For WO2 (rutile) we search for the share of O replaced by N that gives a lattice parameter c of 2.6729 Å within 0.0040 Å. Each run is a PET-OMAD-S calculation in UPET 0.3.1. Only 0, 6.25, 12.5 and 25 % are available as settings for a run.

Our first setting is 25 %. It gives 2.7531 Å.

The first run sat at one end of the available range and came out too high, so only settings on one side remain. The next run uses 12.5 % and gives 2.7429 Å.

The value moved toward the target but did not reach it, so we push on to 0 %. The result is 2.6747 Å.

This is within the tolerance, and the search is complete after three runs.